We are given 11 films with (10-10) faces and need one with an electron affinity of 3.311 eV, to within 0.070 eV. Candidates are calculated one by one using LDA in VASP 6.6.1. The crystal structures used here had previously been relaxed with PBEsol. The band gap of each candidate is known from earlier calculations and is listed in the table below.

| candidate | crystal structure | film | band gap (eV) |
|---|---|---|---|
| CdSe(10-10) | wurtzite | 14.9 Å | 0.9 |
| Al3GaIn2N6(10-10) | – | 9 Å, In at the surface | 1.2 |
| CdTe(10-10) | wurtzite | 15.9 Å | 1.0 |
| Ge(10-10) | P6_3/mmc | 10.4 Å, H-capped | 0.6 |
| Sc2Al3GaN6(10-10) | – | 9 Å, Sc at the surface | 2.1 |
| InN(10-10) | wurtzite | 6.1 Å | 0.6 |
| HgSe(10-10) | P3_121 | 9.8 Å | 0.9 |
| MgZnO2(10-10) | R-3m | 5.2 Å | 0.6 |
| Sn3Te2Se(10-10) | P-3m1 | 7.6 Å | 0.4 |
| BP(10-10) | wurtzite | 11.0 Å | 0.5 |
| AlN(10-10) | wurtzite | 13.5 Å | 2.7 |

Among films with (10-10) faces, earlier results show that the electron affinity is mostly smaller where the band gap is larger. This rule guides the search. A first calculation on Sc2Al3GaN6(10-10) returns 2.043 eV. As the value falls short of the target, the next candidate should have a smaller band gap. This is CdSe(10-10), at 0.9 eV, which gives 4.947 eV. Too high, then. Next is Al3GaIn2N6(10-10), whose band gap of 1.2 eV is larger, and it yields 4.300 eV. In this exercise the search finds no crystal. The results so far, read with the guiding rule, narrow the band gap of the wanted crystal to the range from 1.2 eV to 2.1 eV. No untried candidate has a value in that range. The best result, 4.300 eV, belongs to Al3GaIn2N6(10-10).